The question is which of 11 crystals of two elements has a maximum zone-centre phonon frequency without LO shift of 990.7 cm⁻¹, within 4.0 cm⁻¹. The maximum zone-centre phonon frequency without LO shift is calculated for one candidate at a time with Tersoff in LAMMPS 22 Jul 2025.

For each candidate, the bulk modulus is already known from earlier calculations:

```
candidate    structure  bulk modulus (GPa)
SiC        zinc blende               224.2
Si3Ge5           P-43m                83.6
SiGe7             Amm2                70.7
SiGe          wurtzite                86.3
Si7Ge            P-43m                94.8
Si11Ge              Cm                95.8
SiGe              Pmma                86.3
Si9Ge              I-4                95.4
Si11Ge              C2                95.8
Si7Ge3              Cm                90.7
SiGe              R-3m                86.1
```

Guiding the choice is a trend seen in earlier results for crystals of two elements, where a higher bulk modulus mostly goes with a higher maximum zone-centre phonon frequency without LO shift.

Starting with Si7Ge3, the calculation gives 523.5 cm⁻¹. Since the result is below the target, the next candidate has a higher bulk modulus. The choice is SiC (224.2 GPa), which gives 989.9 cm⁻¹. That value lies close enough to 990.7 cm⁻¹, and this crystal ends the search after two runs.